To find where the maximum zone-centre phonon frequency without LO shift of InAlSb2 (R3m) comes to 300.1 cm⁻¹, within 0.7 cm⁻¹, we vary the pressure and calculate each setting with PBE in VASP 6.6.1. Each candidate setting must come from this list: 0, 0.5, 1, 1.5 and 2 GPa.

We start at 1 GPa and obtain 305.6 cm⁻¹. That is too high, and one run does not show which way to go, so we try 1.5 GPa. It gives 308.8 cm⁻¹. Fitting a straight line to the last two runs, we expect the target at about 0.14 GPa. The run at 0 GPa, the nearest setting, returns 298.4 cm⁻¹. The target sits somewhere between 0 GPa and 1 GPa. A run at 0.5 GPa returns 302.1 cm⁻¹. The target of 300.1 cm⁻¹ falls in the gap between neighbouring settings 0 GPa and 0.5 GPa, and both results miss it by more than the tolerance. The search therefore settles on the nearer one, 0 GPa, with 298.4 cm⁻¹, and notes that a straight line between the two results meets the target at about 0.23 GPa.